## Matching a chosen electron affinity within single layers

Aim: among 11 single layers, find one with an electron affinity of 4.93 eV, within 0.05 eV. Candidates are calculated one by one with LDA in Quantum ESPRESSO 7.5. The structures had been relaxed beforehand with r2SCAN.

Values of band gap for the candidates come from earlier calculations and are given below.

```
candidate  band gap (eV)
AlTe                 1.4
ZrTe2I2              1.0
NbS2Cl2              1.6
YTe2I2               1.1
Pt2SnS6              1.4
SnO                  3.0
PtSnSe4              0.7
W2Te3S               1.0
MoSeS                1.5
NbS2Br2              1.6
NbS2I2               1.4
```

For single layers, earlier results link a larger band gap with a smaller electron affinity in most cases. That trend steers the choice of candidate.

Starting with SnO, the result is 2.74 eV. Since the value is too low, ZrTe2I2 is chosen for its smaller band gap of 1.0 eV. Its result is 4.58 eV. Below the target, so the search moves to a smaller band gap. PtSnSe4, with 0.7 eV, gives 4.93 eV. This crystal is the one sought. The search is complete after three runs.